Sought here is the biaxial strain in the (10-10) plane that gives CsRbSnF6 (P3m1) a density of 4.500 g/cm³ within 0.008 g/cm³. The values come from PET-MAD-S 1.6 in UPET 0.3.1. At settings other than -1, 0, +1 and +2 %, no runs can be done.

Starting at 0 % yields 4.610 g/cm³. Next is +1 %, chosen because stretching a crystal usually lowers its density and the value so far is too high. It gives 4.556 g/cm³.

Drawing a straight line through the last two points puts the target near +2.0 %, so +2 % comes next and gives 4.501 g/cm³. This falls within the tolerance, so the search for 4.500 g/cm³ ends with three runs.